Which crystal fits? A target minimum direct gap among crystals that contain magnesium

This search covers 16 crystals that contain magnesium. The goal is a minimum direct gap of 1.095 eV, within 0.090 eV. Candidates are calculated one at a time with LDA in Quantum ESPRESSO. The atomic positions and cells had already been relaxed with r2SCAN.

For all candidates, the mean atomic mass is known in advance. It is listed below.

| candidate | mean atomic mass (u) |
|---|---|
| MgZn2CdSi2O8 (C2) | 32 |
| Mg3Cd3Te5Se (P3m1) | 94 |
| MgHfAl2O6 (P4/mmm) | 35 |
| Mg3Se2S (P3m1) | 44 |
| Mg4Te3Se (I-42m) | 70 |
| MgAl2Se4 (I-42m) | 56 |
| Mg2GaAgSe4 (I-42m) | 68 |
| MgSc2O4 (I4/mmm) | 25 |
| MgHgTe2 (I-42d) | 120 |
| CaMg2Sb2 (P-3m1) | 66 |
| MgAl2Ga2CdO8 (Imm2) | 33 |
| Mg4Se3S (P3m1) | 46 |
| MgPb2SeS2 (I4/mmm) | 97 |
| MgCdO2 (Pmmn) | 42 |
| Mg3CdSeS3 (Amm2) | 45 |
| MgTe2 (Pa-3) | 93 |

The choice is guided by earlier results for crystals that contain magnesium. In those, the mean atomic mass and the minimum direct gap mostly move in opposite directions. A higher mean atomic mass therefore points to a smaller minimum direct gap.

We begin with MgCdO2, which gives 1.577 eV. Too high. We move to a higher mean atomic mass and choose MgAl2Se4 (56 u). The result is 1.946 eV. With MgAl2Se4, the result moved in the wrong direction. The rule of thumb failed here. Other factors besides the mean atomic mass must matter. The search goes on. We are above the target. Next is Mg3Cd3Te5Se, with a higher mean atomic mass of 94 u. Its result is 0.532 eV. By a straight line through the last two results, we need a mean atomic mass of about 79 u. Mg4Te3Se has 70 u, the nearest value left. Its result is 2.056 eV. The last two results give a linear estimate. The target should lie at a mean atomic mass of about 85 u. Among those left, MgTe2 is closest at 93 u. It yields 1.055 eV. The search ends with MgTe2. Its value of 1.055 eV meets the target of 1.095 eV. It took five runs.